Aim: to find the biaxial strain in the (0001) plane at which the mean nearest-neighbour distance of AlTlSeS (R3m) reaches 2.683 Å, within 0.001 Å. Method: PBEsol calculations in VASP. No setting other than 0, +0.75, +1.5 and +2.25 % can be used in the runs.

An initial run at 0 % returns 2.668 Å. At this stage the result is too low, and stretching a crystal usually moves its atoms apart. Setting +0.75 % is therefore run next. It gives 2.676 Å.

Drawing a straight line through the two latest results puts the target near +1.41 %, so the next run is at +1.5 %. It gives 2.683 Å. This is within the tolerance, and the search ends.